### Share of Sc replaced by In required for a chosen Poisson's ratio in ScN (rock salt)

The aim is to find the share of Sc replaced by In at which ScN (rock salt) has a Poisson's ratio of 0.219 to within 0.003, using PBEsol in Quantum ESPRESSO. Only 0, 25, 50, 75 and 100 % can be used as settings for the runs.

We started at 50 %, which gives 0.242. The value is above the target. With only one point the direction is unclear, so a second run at 0 % was made, giving 0.190. From the last two runs, a linear estimate gives roughly 28 %. The run at 25 %, the closest available, yields 0.220. That is within the tolerance of the target, so the search stops here.